At what biaxial strain in the (10-10) plane does LaCrGe3 (P6_3/mmc) arrive at a strain normal to the plane of -1.530 %, give or take 0.200 %? The search below answers this with PET-OMat-S calculations in UPET 0.3.1. Because runs can only be performed at -3, -1.5, +1.5 and +3 %, the question comes down to choosing among these settings.

The first run, at -3 %, gives 1.746 %. So far the result is too high. Physics offers a guide here: a crystal that is stretched in a plane usually gets thinner across it. Following that hint, the next run uses -1.5 % and yields 0.828 %. A linear estimate from the last two runs points to roughly +2.4 %, so the next run uses the nearest available setting, +3 %, and yields -1.427 %. The result sits close enough to the target to count as a hit, and the search finishes after three runs.